## Crystal selection by change in volume per atom among cobalt-doped crystals that contain selenium

Objective: identify which of 8 cobalt-doped crystals that contain selenium has a change in volume per atom of −3.60 %, within 0.09 %. The change in volume per atom is calculated for one candidate at a time with PBEsol in the unnamed plane-wave code.

The candidates and their distance to the site's neighbours, as obtained in earlier calculations:

```
candidate,crystal structure,defect,mean distance to neighbours (Å)
Bi2SeO2,I4/mmm,"Co-doped, cell of 25 atoms",1.83
Cu2ZnSnSe4,I-42m,"Co-doped, cell of 32 atoms",2.34
AlGa2InSe6,R3,"Co-doped, cell of 30 atoms",2.40
In5CuSe8,F-43m,"Co-doped, cell of 28 atoms",2.43
MgMnCr4Se8,F-43m,"Co-doped, cell of 28 atoms",2.40
CdAg2SnSeS3,Cm,"Co-doped, cell of 32 atoms",2.25
InCuSe2,I-42d,"Co-doped, cell of 40 atoms",2.34
Cu3PSe4,Pmn2_1,"Co-doped, cell of 32 atoms",2.29
```

Selection rule, valid for cobalt-doped crystals that contain selenium: a larger distance to the site's neighbours mostly indicates a smaller change in volume per atom, according to earlier results. Run 1, Co-doped CdAg2SnSeS3: −1.87 %. To lower the result, Co-doped AlGa2InSe6 is chosen, whose distance to the site's neighbours is larger (2.40 Å). Its value is −2.06 %. Since the value exceeds the target, the search moves to a larger distance to the site's neighbours. Co-doped In5CuSe8, at 2.43 Å, gives −3.65 %. The value lies within the tolerance around the target of −3.60 %, so this crystal is the one sought.